What we want is the strain along [001] under uniaxial stress at which SnO2 (rutile) has a transverse strain of -0.253 %, give or take 0.050 %. To find it, we run rigid-ion Morse calculations in LAMMPS 22 Jul 2025. Before guessing, remember that the setting can only be -2, -1, +1 and +2 %, because those are the runs we are able to do.

Our first run is at -1 %, and it returns 0.270 %. So far the result is too high. We know that a crystal that is stretched in one direction usually shrinks across it. That points us to +2 %, which comes out at -0.527 %. A linear estimate from the last two runs points to about +1.0 %. Taking the nearest available setting, +1 %, we get -0.267 %. Close enough to -0.253 %, and the search ends after three runs.